The target is a formation energy of -0.216 eV/atom ± 0.008 eV/atom for Ga3InSb4 (Amm2). The required share of Sb replaced by As is found from PBE runs in GPAW. The accessible settings are restricted to 0, 25, 50, 75 and 100 %.

The run at 50 % returns -0.200 eV/atom. Since the result is too high and a single run fixes no direction, 100 % is tried next and gives -0.304 eV/atom. Bracketed by 50 % and 100 %, the target calls for a run at 75 %, which yields -0.222 eV/atom. The result lies within tolerance, so the search stops after three runs.